The aim is to find the share of Cl replaced by I that brings the mean nearest-neighbour distance of CsPbCl3 (cubic perovskite) to 3.2590 Å, to within 0.0200 Å. Each run is a calculation with r2SCAN in VASP. Calculations are available only at 0, 33.3, 66.7 and 100 %.

Starting at 0 %, the result is 3.0720 Å.

The search began at the end of the range of settings, where the result came out too low. This leaves settings on one side only. With 66.7 % the calculation gives 3.2583 Å. Since the value is now within the tolerance, no further runs are needed. The search took two runs in all.